Searching crystals of space group P3m1 for a wanted maximum zone-centre phonon frequency without LO shift

I want to find which of 12 crystals of space group P3m1 has a maximum zone-centre phonon frequency without LO shift of 541.5 cm⁻¹, within 20.0 cm⁻¹. I calculate the maximum zone-centre phonon frequency without LO shift one candidate at a time with PBEsol in the unnamed plane-wave code.

Earlier calculations give the following mean nearest-neighbour distance for the candidates:

| candidate | mean nearest-neighbour distance (Å) |
|---|---|
| Nb3Al2WC2 | 2.31 |
| Si3CO8 | 1.50 |
| Zn2Pb2TeSe2S | 2.57 |
| AgAuPdSn2 | 2.73 |
| Cd4Te2SeS | 2.65 |
| ZnGeO2 | 1.98 |
| MgCd5Se6 | 2.62 |
| ZrHfRuN3 | 2.19 |
| Al2GaB3Sb6 | 2.39 |
| AlGa2In3N6 | 1.99 |
| Cd3HgS4 | 2.53 |
| TiTaC | 2.14 |

Earlier results for crystals of space group P3m1 show that those with a larger mean nearest-neighbour distance mostly have a lower maximum zone-centre phonon frequency without LO shift. I use this to guide the choice.

Starting with AgAuPdSn2, I obtain a maximum zone-centre phonon frequency without LO shift of 176.7 cm⁻¹. To bring the value up I go to a smaller mean nearest-neighbour distance: Nb3Al2WC2 at 2.31 Å gives 667.7 cm⁻¹. Drawing a straight line through the two most recent results, the target corresponds to a mean nearest-neighbour distance of roughly 2.42 Å. Of the candidates left, Al2GaB3Sb6 (2.39 Å) is nearest, and its result is 553.1 cm⁻¹. This crystal meets the target within the tolerance, and I stopped after three runs.